Screening elemental crystals by Fermi velocity

The aim is to find, among 14 elemental crystals, one with a Fermi velocity of 8.3 ×10⁵ m/s to within 0.5 ×10⁵ m/s. Each candidate was calculated in turn with RPBE in Quantum ESPRESSO 7.5. The table gives the volume per atom of each candidate, taken from earlier calculations.

| candidate | volume per atom (Å³) |
|---|---|
| Cu (fcc) | 12.377 |
| Ag (fcc) | 18.648 |
| Ta (hcp) | 19.015 |
| Mo (bcc) | 15.962 |
| Fe (bcc) | 11.791 |
| Ru (fcc) | 14.001 |
| W (bcc) | 16.336 |
| As (Pm-3m) | 20.816 |
| Sb (Pm-3m) | 30.555 |
| V (hcp) | 14.164 |
| Li (bcc) | 21.047 |
| Al (fcc) | 16.724 |
| Nb (bcc) | 18.445 |
| Co (fcc) | 11.239 |

Among earlier results for elemental crystals, those with a larger volume per atom mostly have a higher Fermi velocity, which guides the choice here.

Starting with Mo, we obtain 7.7 ×10⁵ m/s.

Too low. A larger volume per atom should help, so Al (16.724 Å³) comes next, giving 15.0 ×10⁵ m/s.

The value is too high, so the next candidate, W, has a smaller volume per atom (16.336 Å³). It yields 7.8 ×10⁵ m/s.

So this is the one, and the search is complete after three runs.